Aim: among 13 films with (001) faces that contain oxygen, find one with an electron affinity of 3.89 eV, within 0.20 eV. Candidates are calculated one by one with PBE in VASP.

Earlier calculations give the following mean nearest-neighbour distance for the candidates.

| candidate | crystal structure | film | mean nearest-neighbour distance (Å) |
|---|---|---|---|
| LaLuO3(001) | Pnma | 11.6 Å | 2.2121 |
| KIO4(001) | I4_1/a | 6.5 Å | 1.9760 |
| AlBiO3(001) | C2/m | 13.5 Å | 1.9894 |
| NbInO4(001) | P2/c | 7.8 Å | 1.9416 |
| Ba2SnO4(001) | I4/mmm | 13.4 Å | 2.2847 |
| SiGeO4(001) | P2_1/c | 7.1 Å | 1.7089 |
| MgZnO2(001) | I4_1/amd | 8.6 Å | 2.1221 |
| Zr3Ti3S4O8(001) | – | 8 Å, S at the surface | 2.0472 |
| Ba2TiO4(001) | I4/mmm | 20.2 Å | 2.2265 |
| Ba2PbO4(001) | I4/mmm | 20.1 Å | 2.3288 |
| NaTmO2(001) | I4_1/amd | 10.3 Å | 2.2442 |
| ZrTiO4(001) | P2/c | 7.7 Å | 1.9331 |
| SrO(001) | rock salt | 13.0 Å | 2.5418 |

Guide for the search: in films with (001) faces that contain oxygen, earlier results pair a larger mean nearest-neighbour distance mostly with a smaller electron affinity.

First run on SiGeO4(001): 4.18 eV. The result is too high. The next candidate is ZrTiO4(001), with a larger mean nearest-neighbour distance of 1.9331 Å. It gives 3.75 eV. This crystal meets the target within tolerance, found after two runs. End of search.